**Finding the strain along [0001] under uniaxial stress that gives Hf3TiW8 (R3m) a target density**

The task is to find the strain along [0001] under uniaxial stress that gives Hf3TiW8 (R3m) a density of 15.691 g/cm³, to within 0.010 g/cm³. The runs use PBE in VASP 6.6.1. Calculations are available only at the following settings: -1.6, -0.8, 0, +0.8 and +1.6 %.

At 0 %, the result is 15.639 g/cm³.

So far the result is too low. It is known that stretching a crystal usually lowers its density. The search therefore continues with -0.8 % and obtains 15.689 g/cm³. Here the result meets the tolerance, and the search ends.